The task is to pick, from 8 crystals that contain arsenic, a crystal whose band gap is 1.982 eV, within 0.070 eV. The band gap is computed with PBE0 in VASP, one candidate after another. All structures used here come from an earlier relaxation with PBE. The mean atomic mass is already known for every candidate, as listed below.

| candidate | structure | mean atomic mass (u) |
|---|---|---|
| Al2Ga7InAs10 | Pm | 70.3 |
| Ga2AsP | P3m1 | 61.3 |
| PbAs2O6 | P-31m | 50.3 |
| Al3In2Sb4As | Imm2 | 87.3 |
| Al3As2P | P3m1 | 43.6 |
| Al2AsP | P3m1 | 40.0 |
| In2AsP | P3m1 | 83.9 |
| Ga2SbAs | P-4m2 | 84.0 |

Earlier results for crystals that contain arsenic suggest that a higher mean atomic mass usually goes with a smaller band gap, and we use that to guide the choice.

The first candidate, Al3As2P, gives 2.775 eV. That is too high, so the next candidate should have a higher mean atomic mass: Ga2AsP, with 61.3 u. It gives 2.187 eV. A linear estimate based on the last two results points to a mean atomic mass of around 67.5 u. I took Al2Ga7InAs10, whose mean atomic mass of 70.3 u is closest, and got 1.700 eV. To sum up the three runs: the results and the search rule point to a mean atomic mass somewhere between 61.3 u and 70.3 u for the crystal we want. Looking through the candidates not yet tried, none has a mean atomic mass in that interval. The best result so far remains 2.187 eV, for Ga2AsP.